Identification of a crystal with a specified effective electron mass among crystals of two elements

From a set of 8 crystals of two elements, a crystal with an effective electron mass of 0.33 mₑ, within 0.01 mₑ, is to be found by successive WC calculations with Quantum ESPRESSO 7.5. For each candidate, the minimum direct gap obtained in earlier calculations is summarised in the table below.

```
candidate	structure	minimum direct gap (eV)
KBr	rock salt	4.366
K3Bi	Fm-3m	0.316
KCl	rock salt	5.150
CdF2	fluorite	3.342
B6P	R-3m	2.421
SrTe	rock salt	2.337
KI	rock salt	3.867
KF	rock salt	6.248
```

The choice of candidates is guided by earlier results for crystals of two elements, in which those with a larger minimum direct gap mostly show a larger effective electron mass.

Calculation of the first candidate, B6P, gives 0.37 mₑ. The value exceeds the target, so a candidate with a smaller minimum direct gap is chosen. For SrTe (2.337 eV), 0.33 mₑ is obtained. The target of 0.33 mₑ is thus met by this crystal, and no further candidates were examined.